Tuning the volume per atom of SiC (wurtzite) by biaxial strain in the (0001) plane

The target is a volume per atom of 10.02 Å³ for SiC (wurtzite), with a tolerance of 0.04 Å³. The setting varied is biaxial strain in the (0001) plane, and each point is calculated with r2SCAN in GPAW. No settings other than -2, -1, 0, +1 and +2 % can be run.

We start at 0 % and obtain 10.39 Å³. The search moves to -1 %, because the value is too high and stretching a crystal usually gives it more volume. The result there is 10.20 Å³. A linear estimate from the last two points gives about -1.9 %. The closest setting available, -2 %, gives 10.01 Å³. This meets the target within the tolerance, which ends the search.